Candidates are drawn from 9 crystals that contain sodium, and for each in turn the minimum direct gap is calculated with PBEsol in Quantum ESPRESSO. The aim is a value of 1.55 eV, within 0.20 eV. The table below lists the formation energy for each candidate, taken from earlier calculations.

| candidate | structure | formation energy (eV/atom) |
|---|---|---|
| Na5Cl4F | I4/mmm | -1.9097 |
| NaLiMg2F6 | Amm2 | -3.2155 |
| NaNbO3 | P4mm | -2.5499 |
| NaN3 | P4/mmm | -0.0931 |
| NaSnAs | P6_3mc | -0.3130 |
| NaLiB2Br8 | Amm2 | -0.9623 |
| Na3Ca2Cl7 | I4/mmm | -2.0162 |
| RbNaS | P4/nmm | -1.0892 |
| K3Na3Li6As4 | Cm | -0.4423 |

In earlier results for crystals that contain sodium, those with a higher formation energy have mostly shown a smaller minimum direct gap. The search makes use of this. For NaSnAs, the first candidate, the minimum direct gap comes out at 0.49 eV. The value lies below the target, so NaLiB2Br8, whose formation energy of -0.9623 eV/atom is lower, is calculated next, giving 4.52 eV. Drawing a straight line through the two latest results gives a formation energy of roughly -0.4838 eV/atom. K3Na3Li6As4, with -0.4423 eV/atom, is nearest among those remaining and returns 0.74 eV. The search ended without a match. On the results so far and the rule that guided the search, the wanted crystal should have a formation energy between -0.9623 eV/atom and -0.4423 eV/atom, but none of the untried candidates falls within that range. The closest result was that of K3Na3Li6As4, at 0.74 eV.